Search over thickness of a film with (100) faces for a given net spin moment per atom of TaMn (Cmmm)

Aim: find the thickness of a film with (100) faces at which the net spin moment per atom of TaMn (Cmmm) reaches 0.828 μB, within 0.020 μB. Calculations with PBE in GPAW 26.7.0 answer this. The choice of setting is limited to 6.4, 8, 9.6 and 11.1 Å.

Run 1 is at 6.4 Å. It gives 1.107 μB. The first run used a setting at one end of the range. Its value was too high. Only settings on one side remain. The next run uses 9.6 Å. It gives 0.828 μB. This is close enough. The search stops.